## Search over share of Ga replaced by Al for a chosen lattice parameter b in GaInSe2 (Cm)

Runs with PBE+D3(BJ) in Quantum ESPRESSO are used to find the share of Ga replaced by Al at which GaInSe2 (Cm) has a lattice parameter b of 3.967 Å, to within 0.001 Å. Calculations are available only at the following settings: 0, 33.3, 66.7 and 100 %.

At 33.3 %, the first run yields 3.959 Å. That falls short of the target, but one point alone does not indicate which way to go. A second run at 0 % gives 3.967 Å. This value is acceptable, being within the tolerance, and the search concludes with two runs in all.